Using GPAW with PBE+D3(BJ), runs at several values of the strain along [010] under uniaxial stress are made until the band gap of BiSBr (Pnma) is within 0.005 eV of 1.854 eV. Runs are available only at the following settings: 0, +0.75, +1.5 and +2.25 %.

At 0 %, the starting point, the result is 1.885 eV.

Since the first value, taken at one end of the available settings, was too high, the remaining candidates all lie on a single side. Next comes +0.75 %, and it gives 1.853 eV.

This is close enough to 1.854 eV, so no further runs are needed.